**Finding the biaxial strain in its plane that gives MoTeS (single layer) a chosen maximum zone-centre phonon frequency without LO shift**

At what biaxial strain in its plane does the maximum zone-centre phonon frequency without LO shift of MoTeS (single layer) come to 393.5 cm⁻¹, within 0.9 cm⁻¹? I answered this with PET-MAD-S 1.6 calculations in UPET. Because the available runs cover just -1.5, 0, +1.5 and +3 %, the question can only be answered to the resolution of these settings.

The first run, at +1.5 %, gives 384.9 cm⁻¹. This is too low. One result is not enough to tell which way to move, so a second run was done at +3 %, and it gives 375.4 cm⁻¹.

A linear estimate from the last two runs puts the target at roughly +0.1 %, so the next run was at 0 %, the closest setting available. It gives 389.7 cm⁻¹. The last two runs, joined by a straight line, point to about -0.8 %. At -1.5 %, the closest setting to that, the value is 393.4 cm⁻¹. As this falls within the tolerance, no further runs were needed.